Search over share of Se replaced by Te for a target ionisation energy in GeSe (single layer)

Calculations with HSE06@PBE in GPAW were used to establish at which share of Se replaced by Te the ionisation energy of GeSe (single layer) comes to 4.556 eV, with a tolerance of 0.020 eV. Prior to these calculations, the structures had been relaxed using PBE. Runs can be carried out at 0, 25, 50, 75 and 100 % and at no other settings.

At 100 %, the first calculation yielded 4.461 eV.

A value that was too low was obtained with the first run, which used an extreme setting. Settings on one side only are left to be tried. 50 % was run next and yielded 4.559 eV.

The target of 4.556 eV is thereby met within the tolerance, and the search was stopped.